Searching among palladium-doped crystals for a target change in volume per atom

The task is to find, among 13 palladium-doped crystals, a crystal whose change in volume per atom is -0.47 %, within 0.10 %. Each candidate is calculated in turn with PBEsol as implemented in GPAW.

For each candidate, the distance to the site's neighbours from earlier calculations is given in the table below.

```
candidate   crystal structure                                                              defect  mean distance to neighbours (Å)
CoSi                    P2_13                                          Pd-doped, cell of 32 atoms                            2.585
Zr2Rh                  I4/mcm                                          Pd-doped, cell of 24 atoms                            2.797
ZrAu2                  I4/mmm                                          Pd-doped, cell of 27 atoms                            2.874
Co2NiS4                spinel                                          Pd-doped, cell of 28 atoms                            2.356
Li2ZnCdP2                 R3m  Pd-doped, +2% biaxial strain in the (0001) plane, cell of 24 atoms                            2.490
Au                        fcc                                          Pd-doped, cell of 27 atoms                            2.878
RuGe                CsCl type                                          Pd-doped, cell of 32 atoms                            2.659
BaIn2AgIr                I4mm                                          Pd-doped, cell of 25 atoms                            2.742
CoNiSi2Ge2                R3m                                          Pd-doped, cell of 24 atoms                            2.489
Cu3SbSe4                I-42m                                          Pd-doped, cell of 32 atoms                            2.443
Al3Ag                    Cmmm                                          Pd-doped, cell of 32 atoms                            2.801
Al2Cu                  I4/mcm                                          Pd-doped, cell of 24 atoms                            2.573
NiRuSi2                P4/mmm                                          Pd-doped, cell of 32 atoms                            2.704
```

For palladium-doped crystals, earlier results indicate that the change in volume per atom is mostly smaller when the distance to the site's neighbours is larger. The search makes use of this. The first candidate is Pd-doped Cu3SbSe4, with a change in volume per atom of 0.67 %. With the result above the target, we continue with Pd-doped CoSi, whose distance to the site's neighbours is larger at 2.585 Å. It gives 1.81 %. The result for Pd-doped CoSi moved away from the target, against the rule of thumb, so the distance to the site's neighbours is not all that counts. The search continues. With the result above the target, we continue with Pd-doped ZrAu2, whose distance to the site's neighbours is larger at 2.874 Å. It gives -0.51 %. This crystal is therefore the one that was sought, and the search ends after three runs.